At what biaxial strain in the (001) plane is the density of TiWO4 (I-4m2) equal to 7.314 g/cm³, within 0.030 g/cm³? r2SCAN calculations in GPAW give the answer. The search is limited to -1.5, 0, +1.5 and +3 %, as runs at other settings are not possible.

First run: 0 %, result 7.473 g/cm³.

+3 % comes next, because stretching a crystal usually lowers its density and the value so far is too high. It gives 7.119 g/cm³.

By a straight line through the last two points, the target lies at about +1.3 %. +1.5 % is the nearest setting and gives 7.294 g/cm³.

This meets the target of 7.314 g/cm³ within the tolerance, and the search ends after three runs.